We want to find the strain along [0001] under uniaxial stress at which Au5Sn (R32) has a Drude plasma energy of 5.871 eV, to within 0.020 eV, using PBEsol calculations in the unnamed plane-wave code. Calculations are available only at the following settings: 0, +0.8, +1.6 and +2.4 %.

We begin at 0 % and obtain 6.209 eV. Starting at the limit of the range, the first run gave too high a value. The remaining settings all lie on one side of it. Of these, +0.8 % comes next. Its run gives 6.121 eV. A straight line through the last two runs reaches the target at about +3.07 %. The nearest available setting is +2.4 %, which gives 5.859 eV. The result lies within the tolerance of the target value, so no further runs are needed.